Progress on adjusting pressure to bring the density of CF4 (C2/c) to a target value

The question for CF4 (C2/c) is at which pressure its density reaches 2.70 g/cm³, within 0.03 g/cm³. We answer it with HSE06+D3 calculations in VASP 6.6.1. We can run the calculation at 0, 1, 2 and 3 GPa, but not at settings between these values.

At 0 GPa, the starting point, the result is 2.18 g/cm³. Our current value was too low. Physics helps here: pressure raises the density. That fixes the side of the next setting, 1 GPa, and the run there gave 2.41 g/cm³.

Drawing a straight line through the last two results puts the target at roughly 2.3 GPa. The next run was therefore at 2 GPa, the nearest available setting, and gives 2.58 g/cm³. A straight line through the last two runs reaches the target at about 2.7 GPa. The nearest setting available is 3 GPa, and it gives 2.69 g/cm³. That meets the target of 2.70 g/cm³ within the tolerance, which ends the search after four runs.